At which pressure does the linear thermal expansion coefficient at 300 K of ZnSe (zinc blende) come to 7.63 ×10⁻⁶/K, within a tolerance of 0.10 ×10⁻⁶/K? To answer this, a series of PBE calculations was run in VASP. Calculations are available only at 0, 1, 2 and 3 GPa, so the answer can be given only in terms of these settings.

Starting at 3 GPa, the first run returns 5.94 ×10⁻⁶/K.

With the first run at one end of the range producing a value that was too low, only settings lying on one side were left to examine. Of these, 1 GPa came next, and the result was 7.62 ×10⁻⁶/K.

No further calculation is required, as this result already lies within the tolerance.